A crystal with a minimum direct gap of 1.014 eV, within a tolerance of 0.100 eV, is sought among 12 crystals that contain sulfur. Calculations are performed one crystal at a time, with PBEsol in GPAW 26.7.0 with local orbitals. These calculations start from structures relaxed with a different method, r2SCAN. The candidates and their previously known mean atomic masses are as follows.

```
candidate,structure,mean atomic mass (u)
ZnS,P6_3mc,48.7
Hf2Sn2SeS7,Cm,74.8
ZnBeHgS3,P3m1,61.9
Zr2Hf2SeS7,Cm,70.2
ScAg2BiS4,P2/m,74.7
Be2SeS,I-42d,32.3
CdPbS2,P3m1,95.9
Cd3SeS2,Imm2,80.1
Ga2TeS2,I4_1md,66.2
CdS,wurtzite,72.2
Sn4Se5S3,Cm,80.5
Zn2BeS3,P3m1,39.3
```

In earlier results for crystals that contain sulfur, the mean atomic mass and the minimum direct gap mostly move in opposite directions: a higher mean atomic mass goes with a smaller minimum direct gap. This trend is used in selecting the next candidate.

Be2SeS was calculated first and yielded 4.387 eV. Since the value was above the target, Sn4Se5S3 was tried next, with a higher mean atomic mass of 80.5 u. The result was 0.419 eV. Joining the last two results by a straight line, the target corresponds to a mean atomic mass of approximately 73.3 u. The calculation for CdS, the nearest remaining candidate at 72.2 u, gave 1.039 eV. The result lies within the tolerance, and the crystal is taken as the one that was looked for.